The task is to find which of 10 crystals that contain gallium has a formation energy of -1.90 eV/atom, to within 0.09 eV/atom. Calculations with PBEsol in SIESTA 5.4.2 give the formation energy of one candidate at a time. Earlier calculations give the volume per atom of each candidate, as the table below lists.

```
candidate,structure,volume per atom (Å³)
Nb2GaInO8,P2,11.44
AlGa3As3N,Pm,19.63
MnGaPt2,Heusler,14.50
Ga2InAs2P,P3m1,24.11
AlGaO3,R32,9.27
AlGaIn2Se4,Pm,24.08
LiGaO2,P4/mmm,8.47
BaGa4Sn,P3m1,23.66
Al2Ga2CO4,Cc,13.19
GaInTe2,I4/mcm,28.73
```

Earlier results for crystals that contain gallium show that those with a larger volume per atom mostly have a higher formation energy, and this guides the choice of the next candidate.

First in line is AlGaIn2Se4, with a calculated formation energy of -0.53 eV/atom. Since the value is too high, the search moves to MnGaPt2, whose volume per atom is smaller at 14.50 Å³. Its result is -0.47 eV/atom. Against expectation, MnGaPt2 lands further from the target. The volume per atom alone does not govern the result, so we keep searching. To bring the result down, the next candidate is LiGaO2, whose volume per atom of 8.47 Å³ is smaller. It gives -1.94 eV/atom. This meets the target of -1.90 eV/atom, so this crystal is the one sought.